**The maximum zone-centre phonon frequency without LO shift of crystals of space group R3m: locating a chosen value**

Here 14 crystals of space group R3m are searched for a maximum zone-centre phonon frequency without LO shift of 575.0 cm⁻¹, within 20.0 cm⁻¹, with one candidate at a time calculated by MACE-MPA-0 in MACE.

The table below summarises the bulk modulus of the candidates, known from earlier calculations.

| candidate | bulk modulus (GPa) |
|---|---|
| AlAgSeS | 45.8 |
| TaSi7C8 | 206.1 |
| GdAgS2 | 37.2 |
| Ga5SbAs2P2 | 63.7 |
| Ga2In5N7 | 120.5 |
| ZrHf4C4N | 279.8 |
| CaMgPt3O8 | 118.6 |
| VGaC2 | 163.1 |
| GaCuO2 | 96.4 |
| Al7GaAg4 | 70.9 |
| CaSiGe | 65.0 |
| Li4ZnIn2Co | 46.3 |
| Co3Cu2Pt3 | 200.2 |
| NaAgO | 52.1 |

Since earlier results for crystals of space group R3m show a higher bulk modulus mostly going with a higher maximum zone-centre phonon frequency without LO shift, the candidates are chosen accordingly.

1. First comes Li4ZnIn2Co, with a maximum zone-centre phonon frequency without LO shift of 369.9 cm⁻¹.
2. Next, because the value is too low, comes Ga2In5N7, whose bulk modulus of 120.5 GPa is higher. Its result is 634.1 cm⁻¹.
3. By a linear estimate from the last two results, the target corresponds to a bulk modulus of about 103.9 GPa. The closest remaining candidate, GaCuO2 at 96.4 GPa, gives 529.4 cm⁻¹.
4. On a straight line through the two latest results, the target lies near a bulk modulus of 106.9 GPa. Among the remaining candidates, CaMgPt3O8 (118.6 GPa) is closest and yields 588.8 cm⁻¹.

The crystal thus meets the target within the tolerance, and the search ended.